Finding the pressure at which ZnSi2GeN4 (I-4) reaches a target volume per atom

The volume per atom of ZnSi2GeN4 (I-4) depends on the pressure. Runs with MACE-MPA-0 in MACE are used to find where it comes to 11.36 Å³, within 0.02 Å³. Runs can only be done at 0, 1.5, 3 and 6 GPa. Nothing in between is available.

We start at 6 GPa and obtain 11.18 Å³. We know that pressure lowers the volume per atom. With the value so far too low, the next setting to try is 1.5 GPa. It gives 11.47 Å³. A straight line through the last two runs reaches the target at about 3.2 GPa. The nearest available setting is 3 GPa, which gives 11.37 Å³. This meets the tolerance, which ends the search after three runs.